The aim is to find, among 9 crystals of space group R3m, one whose minimum direct gap is 0.30 eV within 0.05 eV. Candidates are done one at a time, with LDA in SIESTA. The geometries come from an earlier relaxation with PBE+D3(BJ).

For all candidates the mean atomic mass is known in advance.

```
candidate,mean atomic mass (u)
GaInS2,62.2
InBi3Se3S3,107.5
LiInPI,69.9
LiInPCl,47.0
ScInTeSe2,89.1
CaMg2HgO4,44.2
Bi3SbTe6,151.4
Y4Te3S3,83.5
LiInPBr,58.2
```

The candidates are crystals of space group R3m. In earlier results for such crystals, a higher mean atomic mass mostly went with a smaller minimum direct gap. This rule guides the search.

The search starts with CaMg2HgO4. The result is 1.53 eV.

That is too high. The next candidate has a higher mean atomic mass. It is InBi3Se3S3, at 107.5 u, and it gives 0.41 eV.

The value is too high. So the next pick is Bi3SbTe6, whose mean atomic mass is higher, at 151.4 u. It gives 0.15 eV.

The expected range for the mean atomic mass is 107.5 u to 151.4 u. It follows from the results so far and the rule that guided the search. No untried candidate lies inside it. The closest result was InBi3Se3S3's, at 0.41 eV. The search ends here.